# Finding the thickness of a film with (001) faces at which Al2O3 (C2/m) reaches a target mean nearest-neighbour distance

At which thickness of a film with (001) faces the mean nearest-neighbour distance of Al2O3 (C2/m) comes to 1.784 Å, within 0.001 Å, is settled here by calculations with PBE in VASP 6.6.1. Within this work, runs are possible at 5.5, 11, 16.5 and 22 Å and at no other settings.

Starting at 22 Å, the calculation gives 1.789 Å. A value that is too high at an end of the range leaves just one direction to go. So the search moves to 11 Å. This run gives 1.778 Å.

Choosing 16.5 Å, which lies between 11 Å and 22 Å, where the target is bracketed, gives 1.785 Å. With this value inside the tolerance, the search is complete after three runs.

For reference, every run discussed in this section is collected in the following table in chronological order.

<table>
<tr><th>thickness (Å)</th><th>mean nearest-neighbour distance (Å)</th></tr>
<tr><td>22</td><td>1.789</td></tr>
<tr><td>11</td><td>1.778</td></tr>
<tr><td>16.5</td><td>1.785</td></tr>
</table>